The search concerns 10 crystals of space group R-3m. The aim is to find one with an elastic constant C13 of 36.7 GPa ± 2.0 GPa, calculating the candidates one at a time with PBE in VASP 6.6.1. Earlier calculations provide the following volume per atom for the candidates.

```
candidate,volume per atom (Å³)
NaInF4,13.4
Ge2TeSe,24.9
CsNaF2,20.1
MnS,16.9
Cs2Rb2PI,56.3
CaPbF4,16.0
Pb2SeS,28.5
Sr2NF,19.5
InCuO2,14.3
Cs2Rb2PCl,48.5
```

The choice is guided by earlier results for crystals of space group R-3m. In these, a larger volume per atom mostly accompanies a lower elastic constant C13.

InCuO2 is calculated first and gives an elastic constant C13 of 93.1 GPa.

The value lies above the target. Next comes Cs2Rb2PI, which has a larger volume per atom, namely 56.3 Å³, and gives 4.9 GPa.

The result falls short of the target. The next candidate should have a smaller volume per atom, and Pb2SeS, at 28.5 Å³, is chosen. It yields 37.3 GPa.

The result matches the target of 36.7 GPa within the tolerance. This crystal is the one looked for.